## Selecting from films with (10-10) faces by surface energy

Calculations with PBE in VASP, done for one candidate at a time, are used to find which of 11 films with (10-10) faces has a surface energy of 2.10 J/m², within 0.08 J/m².

From earlier calculations, the mean nearest-neighbour distance of every candidate is already known, as listed below.

```
candidate,crystal structure,film,mean nearest-neighbour distance (Å)
HfMoP(10-10),P-62m,12.0 Å,2.559
Ir(10-10),hcp,7.1 Å,2.650
MnCdTe2(10-10),P-3m1,7.3 Å,2.861
TaN(10-10),P-62m,7.6 Å,2.095
CaAgP(10-10),P-62m,12.2 Å,2.715
AuPdSn2(10-10),P-3m1,14.7 Å,2.760
TaMoN2(10-10),P-3m1,7.5 Å,2.138
V3CN2(10-10),P-3m1,7.6 Å,1.913
InCuO2(10-10),R-3m,3.9 Å,1.872
Al2Co(10-10),P-3m1,7.1 Å,2.531
Al2InN3(10-10),P-3m1,5.2 Å,1.901
```

Guiding the choice is a trend seen in earlier results for films with (10-10) faces: a larger mean nearest-neighbour distance mostly goes with a lower surface energy.

1. For MnCdTe2(10-10), the first candidate, the result is 0.23 J/m².
2. With the value below the target, V3CN2(10-10) is tried next for its smaller mean nearest-neighbour distance of 1.913 Å. The result is 2.09 J/m².

The target of 2.10 J/m² is met within the tolerance by this crystal, and no further candidates are needed.